This search varies the share of Hg replaced by Cd for HgTe (zinc blende) until its longitudinal speed of sound comes within 0.03 km/s of 3.09 km/s. Each run uses r2SCAN in the unnamed plane-wave code. Runs are possible only at 0, 25, 50, 75 and 100 %.

At 0 %, the first result is 2.67 km/s. The first run sits at an end of the available range, and its value is too low. This leaves settings on one side only. The next run uses 50 % and gives 2.97 km/s. A straight line through the last two runs reaches the target near 70 %. The nearest available setting is 75 %, which gives 3.09 km/s. This lies within the tolerance, so the search ends after three runs.

This table collects the runs described above and keeps their original order.

| share replaced (%) | longitudinal speed of sound (km/s) |
|---|---|
| 0 | 2.67 |
| 50 | 2.97 |
| 75 | 3.09 |